## Solving for the pressure at which GeSnN2 (R-3m) reaches a target density

We seek the pressure at which GeSnN2 (R-3m) has a density of 7.46 g/cm³, within 0.02 g/cm³. The calculations use LDA in the unnamed plane-wave code. We can run the calculation at 0, 2.5, 5 and 7.5 GPa, and at no other setting.

First run: at 5 GPa, the value is 7.50 g/cm³.

The value so far is too high. We know that pressure raises the density. The next setting is therefore 0 GPa. It gives 7.29 g/cm³.

The runs at 0 GPa and 5 GPa lie on either side of the target. A run at 2.5 GPa, between them, follows. It returns 7.40 g/cm³.

The search ends without a match. Neighbouring settings 2.5 GPa and 5 GPa bracket the target 7.46 g/cm³. Both results lie outside the tolerance. Setting 5 GPa comes closest, with 7.50 g/cm³. Interpolating between the two gives about 4.0 GPa.